Question: at which share of S replaced by Se does the volume per atom of In2S3 (Cc) reach 28.6 Å³, within 0.2 Å³? Answered by calculations with PBEsol in the unnamed code. Restriction: the setting is limited to 0, 33.3, 66.7, 83.3 and 100 %.

The first run is at 66.7 % and gives 27.4 Å³. Below the target, with no direction known from a single run. Run 2, at 0 %: 25.5 Å³. The step moved away from the target. Reversing, to 83.3 %, gives 27.9 Å³. Right direction, too short. Next run at 100 %: 28.5 Å³. The target is 28.6 Å³, and this result is within the tolerance. Total: four runs.

The following table gives every run above, in chronological order.

```
share replaced (%)  volume per atom (Å³)
66.7                                27.4
0                                   25.5
83.3                                27.9
100                                 28.5
```